**The hunt through point defects in crystals that contain antimony for a given change in volume per atom**

Which of 11 point defects in crystals that contain antimony has a change in volume per atom of −0.450 %, within 0.100 %? To find out, the change in volume per atom is calculated with r2SCAN in VASP 6.6.1, one candidate at a time.

Each candidate's distance to the site's neighbours has been calculated before. The values are as follows.

```
candidate	crystal structure	defect	mean distance to neighbours (Å)
Al2In2Sb3As	Pm	Te-doped, cell of 32 atoms	2.853
GaIn2Sb3	Pm	Te-doped, cell of 24 atoms	2.908
GaInSbAs	R3m	Sn-doped, cell of 28 atoms	2.742
InAuSb2	P3m1	Ga-doped, cell of 36 atoms	2.699
Al3InSb3As	R3m	Hg-doped, cell of 32 atoms	2.758
Ag12Sn3Sb	Pmm2	8.33% Mg	3.002
SnSb2Te2Se2	R-3m	Ge-doped, cell of 28 atoms	2.858
Al2GaSb3	P3m1	P-doped, cell of 24 atoms	2.457
Ga2SbAs	P3m1	Si-doped, cell of 36 atoms	2.394
AlGa2SbAs2	Cm	12.5% Ge	2.439
AlInSbAs	R3m	14.3% Si	2.688
```

The search is guided by earlier results for point defects in crystals that contain antimony, in which a larger distance to the site's neighbours usually came with a larger change in volume per atom.

For Te-doped Al2In2Sb3As, the first candidate, the result is 2.496 %. That is too high, so the next candidate should have a smaller distance to the site's neighbours: P-doped Al2GaSb3, at 2.457 Å. It gives −2.743 %. A linear estimate from the last two results points to a distance to the site's neighbours near 2.630 Å. The closest remaining candidate is AlInSbAs with 14.3% Si, with 2.688 Å, and its result is −0.382 %. This is the crystal the search was looking for, found after three runs.